### Finding a crystal with a chosen density of states near the Fermi level among films that contain lanthanum

Calculations with PBE in VASP 6.6.1 are used to find which of 12 films that contain lanthanum reaches a density of states near the Fermi level of 0.206 states/eV per atom, within 0.010 states/eV per atom. We go through the candidates one by one. Before we begin, it helps to see what is known. Earlier calculations give the following mean nearest-neighbour distances for the candidates.

\begin{tabular}{lrrr}
\hline
candidate & crystal structure & film & mean nearest-neighbour distance (Å) \\
\hline
LaB6(110) & Pm-3m & 14.7 Å & 1.865 \\
LaNiIrAs2(100) & P4/nmm & 6.5 Å & 2.542 \\
LaSi(100) & Cmcm & 11.5 Å & 2.778 \\
La2CuSi(110) & P4/mmm & 7.7 Å & 3.058 \\
La4BiSb(100) & I4mm & 7.0 Å & 3.320 \\
La2InNi2(101) & P4/mbm & 6.9 Å & 2.685 \\
LaNi2P2(100) & I4/mmm & 4.0 Å & 2.349 \\
LaSc2Se3(001) & – & 9 Å, Sc at the surface & 2.824 \\
LaNiSi2(001) & Cmcm & 4.1 Å & 2.497 \\
LaAl3Cu(100) & I4mm & 6.5 Å & 2.625 \\
LaMgAlAu(110) & F-43m & 7.6 Å & 2.966 \\
LaScPt6(111) & – & 9 Å, La at the surface & 2.807 \\
\hline
\end{tabular}

In earlier results for films that contain lanthanum, crystals with a larger mean nearest-neighbour distance mostly show a higher density of states near the Fermi level. The choice of candidate follows this trend. The first candidate is La2CuSi(110), which gives 0.942 states/eV per atom. Too high. To bring the value down, we move to a smaller mean nearest-neighbour distance. The next candidate is LaNi2P2(100) with 2.349 Å, and it gives 0.567 states/eV per atom. That is too high, so next we pick a crystal with a smaller mean nearest-neighbour distance: LaB6(110), at 1.865 Å. It gives 0.210 states/eV per atom. This is within the tolerance of the target, so this crystal is the one we were looking for.